### Which of the crystals of space group P3m1 that contain selenium reaches the target elastic constant C44

The target is an elastic constant C44 of 18.7 GPa, within 0.5 GPa, among 13 crystals of space group P3m1 that contain selenium. We evaluate the candidates singly with PBEsol in GPAW 26.7.0.

The table below lists the mean nearest-neighbour distance of every candidate from earlier calculations.

| candidate | mean nearest-neighbour distance (Å) |
|---|---|
| Mg3Te2Se | 2.67 |
| Mg4TeSe3 | 2.59 |
| Zn3TeSeS | 2.41 |
| Cd2HgSeS2 | 2.54 |
| Cd2TeSe | 2.67 |
| Zn2HgTeSe2 | 2.49 |
| Mg2HgTe2Se | 2.69 |
| ZnCdSeS | 2.44 |
| Zn3Cd3Se5S | 2.49 |
| Cd2Hg2Te3Se | 2.75 |
| Hg4Se3S | 2.62 |
| Zn4TeSeS2 | 2.38 |
| Cd4TeSeS2 | 2.57 |

Earlier work on crystals of space group P3m1 that contain selenium shows the elastic constant C44 mostly falling as the mean nearest-neighbour distance rises, so candidates with a larger mean nearest-neighbour distance are expected to have a lower elastic constant C44.

For Zn3TeSeS, the first candidate, we obtain an elastic constant C44 of 24.2 GPa.

The result exceeds the target. We therefore pick Cd2HgSeS2, whose mean nearest-neighbour distance is larger at 2.54 Å, and obtain 13.8 GPa.

Since the value lies below the target, we choose a smaller mean nearest-neighbour distance and calculate ZnCdSeS (2.44 Å), which gives 18.6 GPa.

It is the crystal the search is after, so no further candidate is checked.